### A target effective electron mass among sheets that contain tellurium

I have 9 sheets that contain tellurium to choose from and want one with an effective electron mass of 0.51 mₑ, within 0.02 mₑ. The effective electron mass is calculated with r2SCAN+D3(BJ) in GPAW, candidate by candidate.

The following table lists the minimum direct gap for every candidate, as known from earlier calculations.

```
candidate           form  minimum direct gap (eV)
BiSb3Te5Se      2 layers                      0.6
Sn4TeSe4S3      2 layers                      1.0
W2TeS3      single layer                      1.7
BiTeI           4 layers                      0.7
MoTeSe          4 layers                      1.3
AsPTe3          2 layers                      0.7
WTeSe           3 layers                      0.8
MoTeS       single layer                      1.5
InTe            2 layers                      1.5
```

Earlier results on sheets that contain tellurium link a larger minimum direct gap to a larger effective electron mass in most cases, and I rely on that when picking candidates.

The first candidate is BiSb3Te5Se. Its effective electron mass comes out as 0.12 mₑ. Too low, so the next candidate should have a larger minimum direct gap. I pick MoTeS, with 1.5 eV, which gives 0.65 mₑ. Fitting a straight line through the two latest results, I estimate a minimum direct gap of about 1.3 eV. No remaining crystal is closer than MoTeSe, with 1.3 eV, which gives 0.60 mₑ. Since the value is too high, I choose a crystal with a smaller minimum direct gap, namely Sn4TeSe4S3 at 1.0 eV. Its result is 0.32 mₑ. After four runs, I end the search here. Going by the results so far and the rule I used to choose candidates, the crystal I am looking for should have a minimum direct gap between 1.0 eV and 1.3 eV. None of the crystals I have not yet tried falls in that range. The closest I came was MoTeSe, with 0.60 mₑ.